Which crystal, of 10 crystals that contain rhenium, reaches a density of 5.7 g/cm³, within 0.2 g/cm³? Candidates are calculated singly with CHGNet 0.3.0 in the chgnet package.

The table lists the known mean atomic mass for each candidate.

| candidate | mean atomic mass (u) |
|---|---|
| Re2MoO9 (P4/mmm) | 51.03 |
| ScTaV2Re2 (Imm2) | 116.70 |
| ReTe2 (Pa-3) | 147.14 |
| Y2Re4SiGeC2 (Amm2) | 104.74 |
| ReWO6 (Fm-3m) | 58.26 |
| CrReO6 (P4/mmm) | 41.77 |
| Re2WMoO12 (P4mm) | 52.76 |
| Re2MoO9 (Cmmm) | 51.03 |
| K2ReBr6 (Fm-3m) | 82.65 |
| ReMoN2O2 (Pc) | 57.03 |

Earlier results for crystals that contain rhenium suggest that a higher mean atomic mass usually comes with a higher density. The search uses this. The search starts with Y2Re4SiGeC2, which gives 10.8 g/cm³. Too high. Next comes CrReO6, with a lower mean atomic mass of 41.77 u. Result: 5.3 g/cm³. The result falls short of the target, so a crystal with a higher mean atomic mass follows. Re2MoO9 (Cmmm), with 51.03 u, gives 5.6 g/cm³. A match. Search finished after three runs.